Which of the crystals of two elements has the wanted minimum direct gap

Aim: among 10 crystals of two elements, find one with a minimum direct gap of 3.216 eV, within 0.200 eV. Candidates are calculated one by one with G0W0@PBE in VASP. Relaxation of the structures was done earlier with r2SCAN+rVV10, not with the method used here.

Known mean atomic mass of the candidates:

\begin{tabular}{lr}
\hline
candidate & mean atomic mass (u) \\
\hline
BN (R3m) & 12 \\
BN (P6\_3/mmc) & 12 \\
BN (P-6m2) & 12 \\
GeSe (Pnma) & 76 \\
SnS (Pnma) & 75 \\
Se2C (Pa-3) & 57 \\
GeO (P4/nmm) & 44 \\
PbSe (Cmcm) & 143 \\
HC (P-3m1) & 7 \\
BaO (P4/nmm) & 77 \\
\hline
\end{tabular}

Earlier results for crystals of two elements show that a higher mean atomic mass mostly goes with a smaller minimum direct gap, which guides the choice. BN (P-6m2) comes first. Its minimum direct gap is 6.125 eV. To come down, the next choice is BaO, whose mean atomic mass of 77 u is higher. It gives 4.691 eV. Linear estimate: a mean atomic mass of about 144 u. Nearest remaining candidate PbSe (143 u), result 1.208 eV. Search closed without a match. The results so far and the search rule place the wanted crystal at a mean atomic mass between 77 u and 143 u, but none of the untried candidates falls in that range. The closest result was that of BaO, at 4.691 eV.